# A screen of crystals of space group Cm that contain sulfur by band gap

The aim is to find, among 9 crystals of space group Cm that contain sulfur, a crystal whose band gap is 1.079 eV to within 0.040 eV. Candidates were calculated one after another using LDA in GPAW 26.7.0. The table below lists the mean atomic mass of each candidate, which is already known.

```
candidate   mean atomic mass (u)
ZnCd3S4                       66
ZnSn2SeS2                     74
Ge4SN4O                       39
WMoSe3S                       91
Zn6Te3SeS2                    77
Hg6Te3SeS2                   144
Cd6Te3SeS2                   100
Cd6TeSe2S3                    88
Ga2SeS                        63
```

The selection is guided by earlier results for crystals of space group Cm that contain sulfur: in these, a higher mean atomic mass mostly goes with a smaller band gap.

The first candidate is Cd6Te3SeS2, whose band gap comes out as 0.364 eV. The next candidate is ZnSn2SeS2, selected for its lower mean atomic mass of 74 u, since the previous value was too low. Its result is 0.187 eV. Contrary to the rule of thumb, the result for ZnSn2SeS2 moved away from the target, so the mean atomic mass is evidently not the only factor. The search continues. As the result falls short of the target, the search moves to a lower mean atomic mass. The next candidate, Ge4SN4O (39 u), yields 2.683 eV. The last two results define a straight line. It reaches the target at a mean atomic mass of about 61 u. Among those left, Ga2SeS is closest, at 63 u, and gives 1.064 eV. Since the value is within the tolerance, this crystal is identified as the one sought, and no further candidates need to be examined.